Identifying a crystal with a required electron affinity among films that contain zinc

This section describes a search among 12 films that contain zinc for an electron affinity of 4.333 eV (tolerance 0.040 eV). Candidates were calculated sequentially with PBEsol in GPAW.

For reference, the values of band gap obtained in earlier calculations are summarised below for all candidates.

\begin{tabular}{lrrr}
\hline
candidate & crystal structure & film & band gap (eV) \\
\hline
Zn2SO(010) & Cm & 5.2 Å & 2.175 \\
BaZn2As2(101) & – & 12 Å, As at the surface & 0.303 \\
ZnCdSeS(11-20) & R3m & 4.1 Å & 2.227 \\
MgZn2S3(11-20) & P3m1 & 5.8 Å & 2.643 \\
MgZnSeS(11-20) & P3m1 & 4.0 Å & 3.252 \\
Zn5Se2S3(110) & – & 10 Å, Se at the surface & 2.092 \\
ZnSiN2(11-20) & R3m & 7.6 Å & 1.256 \\
CdZnS2(11-20) & P3m1 & 3.9 Å & 2.662 \\
ZnCdTeSe(11-20) & P3m1 & 4.3 Å & 2.433 \\
LuZnCuAs2(11-20) & P3m1 & 6.0 Å & 0.196 \\
Zn5Si5Se2C5S3(11-20) & – & 8 Å, Se at the surface & 0.806 \\
Zn2CdHgS4(010) & Cm & 9.9 Å & 1.605 \\
\hline
\end{tabular}

The choice of the next candidate draws on earlier results for films that contain zinc, in which a larger band gap was mostly accompanied by a smaller electron affinity.

We began with Zn2CdHgS4(010), obtaining an electron affinity of 4.271 eV. This is too low, so a crystal with a smaller band gap was chosen next: ZnSiN2(11-20), with a band gap of 1.256 eV. It gives 4.309 eV. Its value matches the target of 4.333 eV within the tolerance, so this is the crystal being looked for.